The question is which of 14 films that contain aluminium has a surface energy of 1.93 J/m², within 0.05 J/m². The surface energy is calculated with PET-OMat-S+D3(BJ) in UPET 0.3.1, one candidate at a time. For each candidate, the mean nearest-neighbour distance is known from previous calculations:

| candidate | crystal structure | film | mean nearest-neighbour distance (Å) |
|---|---|---|---|
| Al2Ga3P5(11-20) | R3m | 5.8 Å | 2.34 |
| AlGa2Sb3(11-20) | P3m1 | 4.4 Å | 2.63 |
| Al2GaSbAs2(11-20) | P3m1 | 8.3 Å | 2.49 |
| AlGaPN(11-20) | P3m1 | 3.5 Å | 1.93 |
| Al3In2AsP4(11-20) | R3m | 8.0 Å | 2.39 |
| Al6SbAs5(10-10) | P31m | 18.3 Å | 2.46 |
| Al2AsP(11-20) | R3m | 9.9 Å | 2.36 |
| ScAl2InN4(11-20) | P3m1 | 6.6 Å | 1.92 |
| ScAlIn2N4(010) | Cm | 6.9 Å | 1.96 |
| Sc2Al3InN6(10-10) | P31m | 4.9 Å | 1.91 |
| AlAs(11-20) | wurtzite | 12.0 Å | 2.44 |
| Al2Ga2InSb5(11-20) | R3m | 6.6 Å | 2.69 |
| AlGaIn3As3N2(010) | Cm | 7.8 Å | 2.15 |
| Al2InP3(100) | I-4m2 | 5.9 Å | 2.39 |

For films that contain aluminium, earlier results show a lower surface energy mostly in those with a larger mean nearest-neighbour distance. The search follows this.

AlAs(11-20) comes first. The calculation gives 0.89 J/m². The value is too low, so a smaller mean nearest-neighbour distance is needed. Sc2Al3InN6(10-10), at 1.91 Å, gives 1.90 J/m². So this crystal is the one that was wanted, and no further candidates need to be checked.